This page records a search for the thickness of a film with (100) faces at which the electron affinity of SiO2 (rutile) comes to 3.48 eV, with a tolerance of 0.01 eV. All runs use HSE06@PBE in GPAW. Before these calculations, all structures had been relaxed using PBEsol. Any answer must be taken from the settings that can actually be run, which are 6.3, 10.5, 14.7 and 18.9 Å.

We start at 14.7 Å, which gives 3.26 eV. This is below the target. With only one point, the direction is not yet clear, so we try 6.3 Å next, which gives 3.48 eV. That meets the target: at 6.3 Å, the value is 3.48 eV, close enough to 3.48 eV, after two runs in all.